### Finding the share of N replaced by C that gives NbMoN2 (Pmm2) a chosen lattice parameter c

The task here is to find the share of N replaced by C at which the lattice parameter c of NbMoN2 (Pmm2) comes to 5.0097 Å, within 0.0010 Å. We answer it by calculation with PBEsol in Quantum ESPRESSO 7.5. We are restricted to the settings 0, 6.25, 12.5 and 25 %, since these are the only ones for which calculations can be run.

We begin at 6.25 % and obtain 5.0134 Å. The value is too high. Since one run alone does not show which way to go, we make a second at 0 %, which gives 5.0061 Å. The search ends without a setting that meets the tolerance. The neighbouring settings 0 % and 6.25 % give results on either side of 5.0097 Å, and of these 0 % comes closest, with 5.0061 Å. Interpolating linearly between them places the target at about 3.1 %.